**Finding the pressure that gives LiNbO3 (R3c) a desired maximum zone-centre phonon frequency without LO shift**

This section seeks the pressure at which LiNbO3 (R3c) attains a maximum zone-centre phonon frequency without LO shift of 905.21 cm⁻¹, to within 5.00 cm⁻¹, using PET-OMAD-S as implemented in UPET 0.3.1. Calculations are available only at 0, 4, 8 and 16 GPa, so the answer can be given only in terms of these settings.

The search begins at 16 GPa, where the calculation yields 913.61 cm⁻¹. The opening run used a setting at the limit of the range, and its value turned out to be too high. This left only one side of the range open, so the search moved on to 4 GPa, where the value was 877.50 cm⁻¹. With the target lying between the values found at 4 GPa and 16 GPa, the search continues at 8 GPa, between these two settings, where the result is 889.71 cm⁻¹. Since the target of 905.21 cm⁻¹ falls between the results at 8 GPa and 16 GPa, two adjacent settings, and neither is within the tolerance, the search concludes without a match. The nearer of the two is 16 GPa, which gave 913.61 cm⁻¹, and a linear interpolation suggests that the target would be reached near 13.2 GPa.

Taken together, the runs of this section appear in the following table in chronological order.

| pressure (GPa) | max. phonon at Γ, no LO shift (cm⁻¹) |
|---|---|
| 16 | 913.61 |
| 4 | 877.50 |
| 8 | 889.71 |